## The pressure needed for a given mean nearest-neighbour distance of ZrHfPb2O6 (P4/mmm)

For ZrHfPb2O6 (P4/mmm), the question is which pressure gives a mean nearest-neighbour distance of 2.221 Å, with a tolerance of 0.002 Å. The runs use MACE-MPA-0+D3(BJ) in MACE. Calculations are available only at 0, 3, 6 and 9 GPa.

Starting at 0 GPa, the result is 2.244 Å.
The value found up to this point is too high. Pressure usually brings the atoms closer together, so the search moves to 6 GPa, where the result is 2.221 Å.
That is close enough to the target of 2.221 Å, and the search stops here.